Using CP2K with LDA, the minimum direct gap was computed candidate by candidate to find which of 13 crystals of space group C2/m comes to 4.9 eV within 0.2 eV. Prior to computing the properties, each structure was relaxed with PBEsol.

Already available for all candidates is the mean atomic mass, as listed here.

```
candidate   mean atomic mass (u)
Mg4ZnO5                    24.26
SiGe4                      63.72
Sc3InN4                    38.21
YAl4N5                     26.69
Sc2GaN3                    33.61
YSc3Al2N6                  30.15
Sc2InN3                    41.13
Al2O3                      20.39
Sc2AlN3                    26.49
Sc2Si2O7                   23.46
Sc3Al2GaN6                 28.55
Al2Ga2SiO8                 26.88
ZrTiO4                     33.85
```

The choice of candidates was guided by earlier results for crystals of space group C2/m, in which those with a higher mean atomic mass mostly show a smaller minimum direct gap.

Calculation starts with ZrTiO4, which gives 3.3 eV. Below target. Next is Sc2Si2O7, chosen for its lower mean atomic mass (23.46 u), with the result 4.5 eV. Since the value falls short, a candidate with a lower mean atomic mass comes next. That is Al2O3 (20.39 u), which gives 4.8 eV. Because this result lies within the tolerance, this crystal is the one sought, identified after three runs.